This section looks for the strain along [001] under uniaxial stress that brings the density of SrNi2Ge2 (I4/mmm) to 6.313 g/cm³ within 0.004 g/cm³. Each run is a PBE calculation in VASP. Runs can only be done at the following settings: 0, +1, +2 and +3 %.

At 0 %, our first calculation gives 6.370 g/cm³. A value that is too high has to be corrected, and because stretching a crystal usually lowers its density, the correction means going to +1 %. That run gives 6.341 g/cm³.

Drawing a straight line through the last two results, the target lies near +2.0 %. The nearest available setting, +2 %, gives 6.315 g/cm³. The result lies within the tolerance, which completes the search.